Out of 11 crystals of space group I4_1/amd, the goal is one with a formation energy of -2.6894 eV/atom, within 0.1000 eV/atom. Candidates are calculated one after another with LDA in Quantum ESPRESSO 7.5. The mean atomic mass is already known for every candidate, as listed below.

| candidate | mean atomic mass (u) |
|---|---|
| ZrSiSe4 | 72.53 |
| SnO2 | 50.24 |
| ZrCO4 | 27.87 |
| SiO2 | 20.03 |
| LiAgCl2 | 46.43 |
| HfSiO4 | 45.10 |
| NbMo | 94.43 |
| ZrSiO4 | 30.55 |
| TiNbN2 | 42.20 |
| MgCuO2 | 29.96 |
| HfCdN2 | 79.73 |

What helps in picking candidates is that, for crystals of space group I4_1/amd, earlier results mostly pair a higher mean atomic mass with a higher formation energy.

Starting with NbMo, the result is -0.0873 eV/atom.

To bring the value down, the next candidate needs a lower mean atomic mass. That is TiNbN2, with 42.20 u, which gives -1.8151 eV/atom.

The result is above the target, so I moved to a crystal with a lower mean atomic mass, namely ZrCO4 (27.87 u). That gives -2.6792 eV/atom.

So this crystal is the one, found after three runs.